# Finding the thickness of a hydrogen-capped film with (110) faces that gives Ge (diamond) a chosen electron affinity

Calculations with PBE in the unnamed plane-wave code are used to find the thickness of a hydrogen-capped film with (110) faces at which Ge (diamond) has an electron affinity of 3.913 eV, to within 0.020 eV. The choice is limited to 6.1, 10.2, 14.3 and 18.3 Å, because runs were possible only at these settings.

The first run, at 6.1 Å, gives 3.540 eV. With the first run at the limit of the range and its value too low, only the settings on the far side were left to try. 14.3 Å came next and gave 3.920 eV. This is within the tolerance, so the search ended after two runs.